Selecting from crystals that contain indium by band gap

Which of 12 crystals that contain indium has a band gap of 2.773 eV, within 0.100 eV? We calculate the band gap candidate by candidate with r2SCAN in VASP.

Before the search starts, we list the mean nearest-neighbour distance of each candidate from earlier calculations.

```
candidate           mean nearest-neighbour distance (Å)
AlIn2AsN2 (P3m1)                                  2.123
KInAg2F6 (Fm-3m)                                  2.307
Y3AlIn2N6 (P4mm)                                  2.215
In3AuP2Te2 (P-4m2)                                2.635
InP (rock salt)                                   2.747
AlInO3 (R-3c)                                     1.941
Ga2In2SbAs3 (Cm)                                  2.555
InI (rock salt)                                   3.488
ScInN2 (P-4m2)                                    2.123
InAu (NiAs type)                                  2.830
Y2AlInN4 (P3m1)                                   2.088
Al2GaInSb2P2 (Cm)                                 2.506
```

Among crystals that contain indium, a larger mean nearest-neighbour distance has mostly gone together with a smaller band gap in earlier results, and the search makes use of this.

The search opens with Y2AlInN4. Its band gap is 1.487 eV.

Since the result is too low, we go to a smaller mean nearest-neighbour distance: AlInO3, at 1.941 Å, gives 2.772 eV.

The value meets the target of 2.773 eV within the tolerance, so this crystal is the one we want.